## Finding the strain along [010] under uniaxial stress at which Al2O3 (C2/m) has the desired uniaxial stress

At what strain along [010] under uniaxial stress does the uniaxial stress of Al2O3 (C2/m) reach 5.12 GPa, within 0.60 GPa? This is determined by calculations with LDA in VASP. Only the settings -1.6, -0.8, +0.8 and +1.6 % are available for runs.

A first run is made at -0.8 %. It gives -2.95 GPa. As more stretching needs more tensile stress, and the present result is too low, the setting +0.8 % lies on the appropriate side. Its run gives 2.82 GPa. The last two runs, joined by a straight line, point to about +1.44 %. At +1.6 %, the nearest setting available, the result is 5.49 GPa. Since this is within the tolerance, the search is closed, having taken three runs in total.